In this section, 10 crystals that contain cadmium were searched for one with an effective hole mass of 0.708 mₑ to within 0.040 mₑ. The runs were made one after another with optB88-vdW in CP2K 2026.2. Earlier calculations had already given the minimum direct gap for every candidate. These values are collected below.

```
candidate,structure,minimum direct gap (eV)
CdSnO2,P4/nmm,1.36
CdH2O2,P-3m1,2.00
CsLuCdS3,Cmcm,2.55
CsLuCdSe3,Cmcm,2.01
CdSe,wurtzite,0.43
Ca2CdSnCl8,P4mm,2.27
Y2CdS4,spinel,1.11
Sc2CdS4,spinel,0.97
Zn3CdTe4,P3m1,0.67
Zn3CdSeS3,P3m1,1.16
```

Previous results had indicated that, among crystals that contain cadmium, a larger minimum direct gap usually meant a larger effective hole mass, and candidates were chosen with this in view. A first calculation, for Zn3CdTe4, gave an effective hole mass of 0.205 mₑ. The value lay below the target. The next candidate therefore had a larger minimum direct gap: Zn3CdSeS3, with 1.16 eV, which gave 0.324 mₑ. The result fell short of the target, and a candidate with a larger minimum direct gap was chosen, CdSnO2 at 1.36 eV. This gave 0.872 mₑ. The search ended without a match. Taken together with the rule that had guided it, the results indicated that the desired crystal would have its minimum direct gap between 1.16 eV and 1.36 eV, yet none of the candidates still untried fell within that range. The nearest value obtained was that of CdSnO2, at 0.872 mₑ.